Which of 11 crystals of three elements has a density of 6.7 g/cm³, within 0.3 g/cm³? The density is calculated with PBE in the unnamed plane-wave code, one candidate at a time.

Each candidate's mean atomic mass is already available, as the table shows.

| candidate | mean atomic mass (u) |
|---|---|
| Si2GeC3 (P6_3mc) | 27 |
| Ga2SnO4 (P6_322) | 46 |
| CaTl2H2 (P-3m1) | 90 |
| InBi3O (P4/nmm) | 152 |
| Na4IN (I-4m2) | 39 |
| B3C2Br (P4mm) | 23 |
| SiB5C (C2/m) | 13 |
| Sr3Ti2O3 (P-62m) | 51 |
| Ti2WN3 (P-3m1) | 54 |
| MgCd3O4 (Pm-3m) | 53 |
| NbAl2B3 (P6/mmm) | 30 |

The choice is guided by earlier results for crystals of three elements, in which a higher mean atomic mass mostly comes with a higher density.

1. The first candidate is Si2GeC3, with a density of 4.1 g/cm³.
2. This is too low, so the next candidate should have a higher mean atomic mass: Ti2WN3, with 54 u. It gives 9.1 g/cm³.
3. From a straight line through the two latest results, we expect the target near a mean atomic mass of 41 u. The nearest remaining candidate is Na4IN, with 39 u, which gives 2.0 g/cm³.
4. The linear estimate from the last two results is a mean atomic mass of about 49 u. Of the crystals left, Sr3Ti2O3, at 51 u, is nearest, and it gives 3.4 g/cm³.
5. To bring the value up, we pick a crystal whose mean atomic mass is higher: MgCd3O4, at 53 u. The result is 6.9 g/cm³.

Since this result lies within the tolerance, this crystal is the one sought.